Task: find which of 12 gold-doped crystals has a change in volume per atom of -1.292 %, within 0.200 %. The change in volume per atom is calculated for one candidate at a time with PBEsol in VASP. Each candidate's distance to the site's neighbours, as obtained in earlier calculations, is given here.

```
candidate	crystal structure	defect	mean distance to neighbours (Å)
SrPd2Ge2	I4/mmm	Au-doped, cell of 25 atoms	2.5737
Ba2ZnSb2	Ibam	Au-doped, cell of 30 atoms	2.8235
Mg2ZnO3	P-6m2	Au-doped, cell of 48 atoms	2.2823
CoIrSi4	R-3m	Au-doped, cell of 24 atoms	2.5328
MgZn2	P6_3/mmc	Au-doped, cell of 36 atoms	3.0078
La2FeCoSi2	P-4m2	Au-doped, cell of 24 atoms	2.4935
Co2PdPtSi4	Pm	Au-doped, cell of 32 atoms	2.6182
Cu	fcc	Au-doped, cell of 27 atoms	2.5847
ZnSnSe2	Pm	Au-doped, cell of 32 atoms	3.1873
LiNbO3	R3c	Au-doped, cell of 40 atoms	2.5210
CaMgNi4	F-43m	Au-doped, cell of 24 atoms	2.5560
HgTe	zinc blende	Au-doped, cell of 32 atoms	2.6896
```

Among gold-doped crystals, earlier results show that a larger distance to the site's neighbours mostly goes with a smaller change in volume per atom. This guides the choice of candidates.

Run 1: Au-doped SrPd2Ge2, giving 0.681 %. To lower the result, Au-doped Ba2ZnSb2 is tried, with a larger distance to the site's neighbours of 2.8235 Å. It gives 0.307 %. Since the value is too high, the next candidate is Au-doped MgZn2, whose distance to the site's neighbours is larger (3.0078 Å). Result: -0.863 %. Too high. A candidate with a larger distance to the site's neighbours is next, Au-doped ZnSnSe2 (3.1873 Å), which gives -1.210 %. This is the crystal being looked for. The search ends after four runs.